I search 9 crystals that contain oxygen for a mean nearest-neighbour distance of 1.575 Å, within 0.020 Å. Each candidate gets its own SevenNet-0 calculation in SevenNet.

Here is the known mean atomic mass of every candidate.

```
candidate  structure  mean atomic mass (u)
SrSnB2O6         R-3                 32.39
Sr3Zr2O7      I4/mmm                 46.44
TiNbO4         I-4m2                 34.13
La3NbO7         Cmmm                 56.51
YV2GaO8          I-4                 32.38
BaCaTi2O6       Imm2                 36.91
CdSnO2        Pmn2_1                 65.78
BaZrTi2O7       Imma                 39.66
Zn3Cu2O5         R3m                 40.32
```

For crystals that contain oxygen, earlier results show the mean atomic mass and the mean nearest-neighbour distance mostly rising together. I use this to pick the next candidate.

Sr3Zr2O7 goes first, at 2.221 Å. The value is too high. Next is SrSnB2O6, with a lower mean atomic mass of 32.39 u, and it gives 1.574 Å. This lies within the tolerance, so the search ends with this crystal after two runs.